### Finding a target maximum zone-centre phonon frequency without LO shift among crystals of space group P3m1

Among 13 crystals of space group P3m1, I searched for the one whose maximum zone-centre phonon frequency without LO shift is 603.8 cm⁻¹, with a tolerance of 20.0 cm⁻¹. I calculated the maximum zone-centre phonon frequency without LO shift for each candidate in turn using SevenNet-0 in SevenNet 0.13.0. The following table shows the mean nearest-neighbour distance of the candidates, as known from earlier calculations.

<table>
<tr><th>candidate</th><th>mean nearest-neighbour distance (Å)</th></tr>
<tr><td>Al2CuIr</td><td>2.49</td></tr>
<tr><td>Ni3Si5As</td><td>2.33</td></tr>
<tr><td>HfSi5C6</td><td>1.91</td></tr>
<tr><td>Co3Pd4Sn4</td><td>2.61</td></tr>
<tr><td>YAlO3</td><td>1.97</td></tr>
<tr><td>MgZn5Se3S3</td><td>2.42</td></tr>
<tr><td>Cd5HgSe2S4</td><td>2.59</td></tr>
<tr><td>ScIn3N4</td><td>2.15</td></tr>
<tr><td>TiCoNiSi6</td><td>2.33</td></tr>
<tr><td>Mg6TeSe5</td><td>2.61</td></tr>
<tr><td>CoNiCu</td><td>2.50</td></tr>
<tr><td>Zr4Hf2P5C</td><td>2.56</td></tr>
<tr><td>CdCu3S4</td><td>2.29</td></tr>
</table>

Among crystals of space group P3m1, a larger mean nearest-neighbour distance mostly goes with a lower maximum zone-centre phonon frequency without LO shift, according to earlier results. This helped me decide which candidate to try. I started with Co3Pd4Sn4, which gave 210.0 cm⁻¹. This was too low, so I chose a crystal with a smaller mean nearest-neighbour distance next: ScIn3N4, whose mean nearest-neighbour distance is 2.15 Å. It gave 564.7 cm⁻¹. To bring the result up, I went to YAlO3, which has a smaller mean nearest-neighbour distance (1.97 Å). Its result was 777.3 cm⁻¹. In the end, the search gave no crystal in the range I needed. My results and the search rule placed the wanted mean nearest-neighbour distance between 1.97 Å and 2.15 Å, and none of the candidates still open to me has a value there. The nearest result I obtained belongs to ScIn3N4, with 564.7 cm⁻¹.